Among 16 films that contain magnesium, one with a band gap of 3.468 eV, within 0.100 eV, is sought. The band gap is obtained with PBEsol in Quantum ESPRESSO 7.5, one candidate per run. The mean nearest-neighbour distance of each candidate is known from earlier calculations and is listed below.

```
candidate           crystal structure    film  mean nearest-neighbour distance (Å)
MgZnO2(010)                        Cm   4.9 Å                               1.9007
MgS(001)                    rock salt  15.5 Å                               2.5602
CaMgO2(10-10)                    R-3m   5.5 Å                               2.0237
MgHgS2(110)                    P4/mmm  10.7 Å                               2.6123
LiMgN(001)                       Pnma  10.0 Å                               2.0102
Li2MgTl(110)                  Heusler   7.1 Å                               2.8254
MgTa2O6(100)                 P4_2/mnm   9.5 Å                               1.9126
MgAl(001)                       Fd-3m   6.4 Å                               2.8734
MgCd4Te2Se3(11-20)                R3m   4.4 Å                               2.5921
MgScPtSi(10-10)                P6_3mc   3.7 Å                               2.4514
MgZn2P2(11-20)                  P-3m1   3.9 Å                               2.3909
MgZn3O4(11-20)                   P3m1   8.1 Å                               1.9203
MgGaAu2(10-10)               P6_3/mmc   3.8 Å                               2.6603
MgHg2SeS2(11-20)                 P3m1   8.4 Å                               2.4733
MgPb(100)                        Pmma  13.3 Å                               3.1722
Mg3Br4F2(100)                  I4/mmm  11.6 Å                               2.2537
```

The candidates are films that contain magnesium. For such films that contain magnesium, earlier results link a larger mean nearest-neighbour distance with a smaller band gap in most cases. The choice relies on this link.

The first candidate is MgCd4Te2Se3(11-20), with a band gap of 2.084 eV.

Below target. Next is Mg3Br4F2(100), chosen for its smaller mean nearest-neighbour distance (2.2537 Å), with the result 3.431 eV.

This is within the tolerance. The search ends after two runs with this crystal.